Among 10 crystals that contain selenium, is there one whose minimum direct gap comes to 3.1 eV, within 0.1 eV? The minimum direct gap of each candidate is worked out in turn, using mBJ in VASP 6.6.1. Each structure had first been relaxed with PBEsol, a separate method from that used for the calculations themselves. For every candidate, the mean atomic mass is known in advance:

| candidate | mean atomic mass (u) |
|---|---|
| Pb6Te2Se3S (Pm) | 147.28 |
| Mg2ZnCdSe4 (P4mm) | 67.79 |
| Na2CaSe2 (Ibam) | 48.80 |
| MgGeSeS (R3m) | 51.99 |
| Cd4HgSe4S (R3m) | 99.82 |
| MgZnSe2 (P3m1) | 61.91 |
| ZnBe3Se2S2 (P3m1) | 39.31 |
| K2GaInSe4 (I-42m) | 72.33 |
| Mg2ZnCdSe4 (R-3m) | 67.79 |
| GaInCu2Se4 (I-4) | 78.44 |

Among crystals that contain selenium, a higher mean atomic mass has usually gone together with a smaller minimum direct gap. That pattern steers the search. For Na2CaSe2, the first crystal calculated, the minimum direct gap is 4.1 eV. That is too high, so the next candidate should have a higher mean atomic mass: K2GaInSe4, with 72.33 u. It gives 3.1 eV. That settles it: this is the crystal that meets the target of 3.1 eV.